The band gap of 9 crystals of space group C2 is calculated one candidate at a time, with PW91 in GPAW, until one reaches 4.2 eV within 0.1 eV. All calculations used structures relaxed earlier with PBEsol. The following table gives the known mean atomic mass of each candidate.

| candidate | mean atomic mass (u) |
|---|---|
| Zn6Te5Se | 92.4 |
| Ge2Se3S | 69.0 |
| Si3Ge3N8 | 29.6 |
| Si3GeO8 | 23.7 |
| ScGaSi2O7 | 25.7 |
| Si2GeSnO8 | 31.3 |
| HfTi | 113.2 |
| ScInSi2O7 | 29.8 |
| Si2GePbO8 | 38.7 |

Earlier results for crystals of space group C2 show that a higher mean atomic mass mostly goes with a smaller band gap. This guides the choice of candidates. The search starts with Ge2Se3S, which gives 1.5 eV. The value falls short of the target, so the next candidate has a lower mean atomic mass. Si3GeO8, at 23.7 u, gives 4.9 eV. The last two results, joined by a straight line, suggest a mean atomic mass of about 33.0 u. The nearest candidate still available is Si2GeSnO8 at 31.3 u. It gives 3.5 eV. Following a linear estimate, the target should lie at a mean atomic mass of about 27.5 u. No remaining crystal is closer to this than ScGaSi2O7, at 25.7 u. Its result is 4.2 eV. The result is within the tolerance. This crystal is the one sought, found after four runs.